Which of the crystals of three elements reaches the wanted band gap

This workflow searches 12 crystals of three elements for one whose band gap equals 2.38 eV to within 0.10 eV, calculating candidates one after another with PBEsol in the unnamed plane-wave code. The table below gives the mean atomic mass of each candidate, which is available before the search begins.

```json
[
  {"candidate": "Zn7CdSe8 (F-43m)", "mean atomic mass (u)": 75},
  {"candidate": "Li2CN2 (I4/mmm)", "mean atomic mass (u)": 11},
  {"candidate": "La2WN4 (I4/mmm)", "mean atomic mass (u)": 74},
  {"candidate": "KMgH3 (Pm-3m)", "mean atomic mass (u)": 13},
  {"candidate": "SrZnIn3 (I4mm)", "mean atomic mass (u)": 99},
  {"candidate": "YRu3Si2 (P6/mmm)", "mean atomic mass (u)": 75},
  {"candidate": "GaGeTe (R-3m)", "mean atomic mass (u)": 90},
  {"candidate": "RbTlF3 (Fm-3m)", "mean atomic mass (u)": 69},
  {"candidate": "Rb2GeF6 (Fm-3m)", "mean atomic mass (u)": 40},
  {"candidate": "TlBiTe2 (R-3m)", "mean atomic mass (u)": 167},
  {"candidate": "TaCuN2 (R-3m)", "mean atomic mass (u)": 68},
  {"candidate": "SnSb2Te4 (R-3m)", "mean atomic mass (u)": 125}
]
```

The choice is guided by earlier results for crystals of three elements, where the band gap is mostly smaller when the mean atomic mass is higher.

Beginning with TlBiTe2, the workflow obtains a band gap of 0.20 eV.

The result falls short of the target, so the search moves to SnSb2Te4, whose mean atomic mass of 125 u is lower. It gives 0.03 eV.

Contrary to the rule of thumb, SnSb2Te4 lands further from the target, so the mean atomic mass cannot be the only factor. The search goes on. Since the result lies below the target, a crystal with a lower mean atomic mass is taken next: La2WN4, at 74 u, which gives 0.00 eV.

Here the rule of thumb fails: La2WN4 moves the result away from the target, showing that the mean atomic mass alone does not determine it. The workflow continues with another candidate. Since the result lies below the target, a crystal with a lower mean atomic mass is taken next: KMgH3, at 13 u, which gives 2.36 eV.

Since the result lies within the tolerance around the target of 2.38 eV, this crystal is the one sought, and the search is complete.